Looking through films with (11-20) faces that contain sulfur for a given ionisation energy

We search 10 films with (11-20) faces that contain sulfur for an ionisation energy of 5.766 eV, within 0.050 eV, calculating one candidate at a time with PBE in PySCF. The geometry comes from another method: we relax each crystal structure with PBEsol before computing anything else.

Earlier calculations tell us the band gap of all the candidates. Let us write them down.

```
candidate       crystal structure                    film  band gap (eV)
Cd2SeS(11-20)                   –  8 Å, Se at the surface            1.9
Pb2TeS(11-20)                P3m1                   4.3 Å            1.1
CdS(11-20)               wurtzite                  10.3 Å            1.8
CdHgS2(11-20)                 R3m                   4.1 Å            1.7
SnPbTeS(11-20)                R3m                   4.3 Å            1.2
CdHgTeS(11-20)                  –  8 Å, Te at the surface            1.6
Cd2TeS(11-20)                P3m1                   6.5 Å            1.9
Sn2TeS(11-20)                R-3m                   4.3 Å            1.1
CdHgSeS(11-20)                  –  8 Å, Se at the surface            1.5
TlBiS2(11-20)                R-3m                   4.1 Å            1.9
```

Here the band gap helps us. For films with (11-20) faces that contain sulfur, earlier results show that a larger band gap mostly means a higher ionisation energy, so we pick candidates accordingly. The first candidate is Pb2TeS(11-20), which gives 4.766 eV. That is too low, so we pick a crystal with a larger band gap: CdHgS2(11-20), at 1.7 eV, which gives 5.740 eV. That matches what we want, so this crystal is our answer.